This entry looks for the biaxial strain in the (001) plane at which SiSn3O8 (Immm) has a band gap of 1.565 eV, within 0.020 eV. The runs use revPBE in GPAW. PBEsol was used for the preceding structure relaxation. No setting other than 0, +0.75, +1.5 and +2.25 % is open for a run.

The search starts at +1.5 %. The result there is 1.294 eV. This is too low. One run does not show which way to go, so a second run is made at 0 %. It gives 1.565 eV. The search ends here, after two runs. The result is within the tolerance.